We search 10 crystals of 5 elements for a formation energy of -1.78 eV/atom within 0.09 eV/atom, running SevenNet-l3i5 in SevenNet 0.13.0 for one candidate after another.

Known values of the mean atomic mass for the candidates:

| candidate | mean atomic mass (u) |
|---|---|
| AlGa2In2As3P2 (Cm) | 68.28 |
| AlInHgTe2Se2 (C2) | 107.93 |
| BaCaInRuO6 (F-43m) | 48.93 |
| MgSc3ZnAlO8 (R3m) | 27.11 |
| HfVNiPt5Si8 (Pm) | 93.01 |
| NaLiTaNbO6 (R3) | 39.98 |
| AlGa3In2Sb3As3 (P1) | 87.99 |
| SrCaTiRuO6 (Pmmm) | 37.26 |
| RbCd2BO3F2 (R32) | 45.23 |
| Zn2Co2Ru2SiGe (P-4m2) | 68.94 |

Among crystals of 5 elements, a higher mean atomic mass has mostly gone with a higher formation energy in earlier results. The search uses this to pick candidates.

First, MgSc3ZnAlO8 is calculated, giving a formation energy of -2.99 eV/atom. Since the value is too low, we choose AlGa2In2As3P2, whose mean atomic mass is higher at 68.28 u. The result is -0.35 eV/atom. A straight line through the two latest results suggests a mean atomic mass of about 45.98 u. The next run is for RbCd2BO3F2, at 45.23 u, and gives -1.98 eV/atom. A linear estimate from the last two results points to a mean atomic mass near 48.06 u. The closest remaining candidate is BaCaInRuO6, at 48.93 u, with a result of -1.81 eV/atom. This crystal matches the target of -1.78 eV/atom, and the search ends after four runs.